Calculations with PBE in VASP are used to find the thickness of a film with (10-10) faces at which the minimum direct gap of CdTe (wurtzite) equals 1.177 eV to within 0.030 eV. Only 4, 8.1, 12.1 and 16.2 Å are available as settings for the runs.

A first run at 16.2 Å gives a value of 1.069 eV. Setting 12.1 Å was chosen next. The first run, at the end of the available range, had given a value below the target, which leaves only settings on one side. The run with 12.1 Å gives 1.195 eV. This is within tolerance of the target, and the search ends.